At what share of S replaced by Te does Mg2HgSeS2 (P3m1) reach a density of 4.337 g/cm³, to within 0.030 g/cm³? Calculations with MACE-MPA-0 in MACE can settle this. You can't pick an arbitrary value here. Runs are possible only at 0, 12.5, 50, 87.5 and 100 %.

Starting at 50 %, the run gives 4.572 g/cm³. Too high, but a single run doesn't show the trend. A second run at 100 % gives 4.824 g/cm³. Fitting a straight line to the last two runs suggests 3 %. The closest setting on offer is 0 %, and the result is 4.214 g/cm³. From the last two results, a straight line hits the target at roughly 20 %. The nearest setting, 12.5 %, gives 4.327 g/cm³. That is within the tolerance, so the search stops here.